The volume per atom of Mn2TeSe (P4/mmm) as a function of strain along [001] under uniaxial stress, and where it hits the target

The aim is to find the strain along [001] under uniaxial stress at which Mn2TeSe (P4/mmm) has a volume per atom of 22.116 Å³, to within 0.040 Å³. The runs use r2SCAN in VASP 6.6.1. Only the settings -3, -1.5, 0, +1.5 and +3 % are available, so the search is limited to these values.

Run one is at 0 %. It gives 22.463 Å³.

Our value is too high, and stretching a crystal usually gives it more volume. The search therefore moves to -3 %, where we get 22.108 Å³.

That result is close enough to the target of 22.116 Å³, and we stop after two runs.